## Maximum atomic spin moment across films that contain copper

The question is which of 8 films that contain copper has a maximum atomic spin moment of 0.609 μB, within 0.040 μB. I calculated the maximum atomic spin moment for one candidate at a time, with optB86b-vdW in VASP 6.6.1. The geometries come from an earlier relaxation with PBEsol. That is not the method behind the values here. I looked up the density of states near the Fermi level for each candidate in earlier calculations. The table below lists them.

```
candidate      crystal structure                     film  DOS within 0.2 eV of the Fermi level (states/eV per atom)
ZrTiCu(001)                    –  11 Å, Ti at the surface                                                       1.03
AlCo2Cu(001)                C2/c                    8.3 Å                                                       1.05
NiCu(11-20)              WC type                    8.6 Å                                                       1.15
ZrHfCu(001)                    –  11 Å, Hf at the surface                                                       1.35
NiCu4Ru2(001)                  –   8 Å, Ru at the surface                                                       1.35
CoCu(11-20)              WC type                    8.6 Å                                                       1.08
NiCuRu(010)                 Imm2                    9.0 Å                                                       1.42
Ni2Cu(001)                     –  10 Å, Cu at the surface                                                       1.23
```

I went by a trend seen in earlier results for films that contain copper. Those with a higher density of states near the Fermi level mostly have a smaller maximum atomic spin moment.

I started with NiCu4Ru2(001), which gives 0.453 μB. The result is below the target. I moved to a crystal with a lower density of states near the Fermi level, Ni2Cu(001) with 1.23 states/eV per atom. It comes out at 0.574 μB. That settles it, after two runs in total.